Looking through crystals that contain palladium for a given mean nearest-neighbour distance

Among 8 crystals that contain palladium, I searched for one with a mean nearest-neighbour distance of 2.5713 Å, to within 0.0060 Å, calculating candidates one by one with MACE-MPA-0 in MACE.

Each candidate is listed with its mean atomic mass, known beforehand.

```
candidate,structure,mean atomic mass (u)
Li2PdO2,Immm,30.46
Pd3RuSi2Ge2,Pm,77.72
Co3Pd3PtW,P-4m2,109.37
Ni2Pd,Immm,74.60
Pd8SiGe3,Pmm2,91.44
CsRbHgPdI6,P4_2/mmc,128.68
Ti4CuPd,P4/mmm,60.24
Ga3Pd7,C2/m,95.41
```

In earlier results for crystals that contain palladium, the mean atomic mass and the mean nearest-neighbour distance mostly rise together, with a higher mean atomic mass usually meaning a larger mean nearest-neighbour distance. This guides my choice.

For Li2PdO2, the first candidate, I get 1.9895 Å. To bring the value up I go to a higher mean atomic mass: Ga3Pd7 at 95.41 u gives 2.5681 Å. So this is the one, found after two runs.